The aim here is a volume per atom of 14.75 Å³ for CoPtIrRuSi8 (Pmm2), accurate to 0.02 Å³, and the setting to vary is the biaxial strain in the (001) plane. All runs use PBE in the unnamed plane-wave code. The calculations are limited to a fixed set of settings, namely -2.4, -1.2, 0, +1.2 and +2.4 %, and no values in between are available.

A first run at 0 % yields 14.93 Å³. The value so far is too high. Since stretching a crystal usually gives it more volume, the next setting should lie on the side this indicates, and so we take -2.4 %, which gives 14.75 Å³. That meets the tolerance, and we can stop after two runs.